Matching a wanted band gap among crystals that contain hafnium

This section looks for one among 10 crystals that contain hafnium with a band gap of 0.56 eV, within 0.08 eV. Candidates are calculated one at a time with PBEsol in Quantum ESPRESSO. For each candidate, the known mean atomic mass is listed below.

| candidate | structure | mean atomic mass (u) |
|---|---|---|
| ZrHf3S8 | Pmm2 | 73.60 |
| Hf3Nb5N8 | Fmm2 | 69.50 |
| Hf3Fe6Sn2C | P-3m1 | 93.33 |
| ZrHf2TiO8 | R3m | 52.01 |
| Hf2InCuO6 | R3 | 63.13 |
| Hf7NbN8 | C2/m | 90.90 |
| HfAs | rock salt | 126.71 |
| Zr3Hf2TiN4 | Cm | 73.45 |
| HfTiSnPbO6 | F-43m | 64.83 |
| Hf2GeN4 | Pm | 69.38 |

Earlier results for crystals that contain hafnium show that those with a higher mean atomic mass mostly have a smaller band gap. This guides the choice.

Hf2InCuO6 is the first candidate. Its band gap is 1.10 eV. This lies above the target. A crystal with a higher mean atomic mass is tried next: ZrHf3S8, at 73.60 u. The result is 0.60 eV. That matches the target. No further crystal needs to be checked.